Finding a crystal with a chosen substitution energy among germanium-doped crystals that contain nitrogen

Among 13 germanium-doped crystals that contain nitrogen, we want one whose substitution energy comes to 0.99 eV, within 0.10 eV. The calculations use PBE in VASP, one candidate at a time. The table below lists the change in volume per atom for each candidate, taken from earlier calculations.

```
candidate	crystal structure	defect	change in volume (%)
Mg4Si3SnN8	C2	Ge-doped, cell of 32 atoms	1.380
Ga4PN3	P3m1	Ge-doped, cell of 32 atoms	0.422
AlGa2N3	R3	Ge-doped, cell of 48 atoms	0.864
Al4GaInN6	P3m1	Ge-doped, cell of 36 atoms	1.200
Al5GaP3N3	Cm	Ge-doped, cell of 36 atoms	1.461
Al3AsN2	Imm2	Ge-doped, cell of 30 atoms	-0.508
Al3Ga3PN5	P3m1	Ge-doped, cell of 36 atoms	0.898
Al2GaN3	Cm	Ge-doped, cell of 24 atoms	2.425
Y2ScInN4	I-4m2	Ge-doped, cell of 32 atoms	0.019
V3Sb3N8	R3	Ge-doped, cell of 28 atoms	9.060
Si2N2O	Cmc2_1	Ge-doped, cell of 30 atoms	1.307
Ga6AsN5	P31m	Ge-doped, cell of 36 atoms	0.963
Y2CBrN3	Cmmm	Ge-doped, cell of 28 atoms	12.070
```

To choose well, we use what earlier results show for germanium-doped crystals that contain nitrogen, namely that a larger change in volume per atom mostly comes with a higher substitution energy.

The first candidate is Ge-doped Al2GaN3, which gives 4.55 eV.

That is too high, so next we try a crystal with a smaller change in volume per atom: Ge-doped Al3AsN2, whose change in volume per atom is -0.508 %. It gives 0.13 eV.

Following a straight line through the two latest results, we want a change in volume per atom near 0.063 %. Ge-doped Y2ScInN4, with 0.019 %, is the closest one left. It gives 0.86 eV.

Too low. So we look for a larger change in volume per atom and choose Ge-doped Ga4PN3, at 0.422 %. Its result is 1.14 eV.

This search ends without finding the crystal we wanted. According to the results so far and the rule we used to choose candidates, its change in volume per atom should lie between 0.019 % and 0.422 %. None of the untried candidates has a change in volume per atom in that range. Over all four runs, the closest result was the one for Ge-doped Y2ScInN4, at 0.86 eV.